# Screening of crystals that contain manganese with respect to Fermi velocity

Among 11 crystals that contain manganese, the one with a Fermi velocity of 4.13 ×10⁵ m/s, within 0.20 ×10⁵ m/s, was sought. The Fermi velocity was calculated for one candidate at a time at the SCAN level with VASP. The crystal structures had been relaxed beforehand with PBEsol. The following table gives the known mean atomic mass for each candidate.

| candidate | structure | mean atomic mass (u) |
|---|---|---|
| Mn2NCl | P-4m2 | 40 |
| MnAgPtGe | F-43m | 108 |
| Mn2NiCu | R3m | 58 |
| MnW | R-3m | 119 |
| MnNi2Si | Heusler | 50 |
| LaMnZn2 | P4/mmm | 81 |
| MnCoS | half-Heusler | 49 |
| MnTe | rock salt | 91 |
| MnCdFePb | P4mm | 108 |
| Mn2FeCo | P4/mmm | 56 |
| MnCo | WC type | 57 |

For crystals that contain manganese, earlier results indicate that the Fermi velocity is mostly higher when the mean atomic mass is higher. This relation was applied in selecting the candidates.

1. The calculation for Mn2NiCu, chosen as the first candidate, yielded 2.48 ×10⁵ m/s.
2. Since the value fell short of the target, LaMnZn2, with a higher mean atomic mass of 81 u, was calculated next, yielding 4.21 ×10⁵ m/s.

With this value, the crystal sought was found, and no further candidates were examined.